The task is to find, among 12 crystals of four elements, one with an effective hole mass of 2.226 mₑ, give or take 0.080 mₑ. Candidates are calculated one by one with PBE in GPAW 26.7.0. For each candidate, the band gap has already been calculated. Those values are as follows.

```
candidate   structure  band gap (eV)
TaInSi2O8       I-4m2          3.559
SrSc2HfO6      P4/mmm          1.655
AlIn2AsP2       I-4m2          0.736
LaTaPb2O6        C2/m          1.984
MgZrB2O6          R-3          4.232
HfSiGeSe6          P2          0.691
Mg4Te2SeS      P4/mmm          0.833
SrLuCuS3         Cmcm          1.345
MgCd2SnO4        Pmm2          0.882
Ti2Ge3SnO9     P4/mmm          1.427
NaMn2InSe4      I-42m          1.379
Hf2SiSnO8        Immm          2.006
```

Previous results for crystals of four elements suggest a useful rule: where the band gap is larger, the effective hole mass is mostly larger too. The search makes use of this.

The search opens with Mg4Te2SeS, and the result is 0.504 mₑ.

Too low, so we turn to a larger band gap, choosing MgZrB2O6 (4.232 eV), which gives 2.248 mₑ.

This crystal is the one the search set out to find.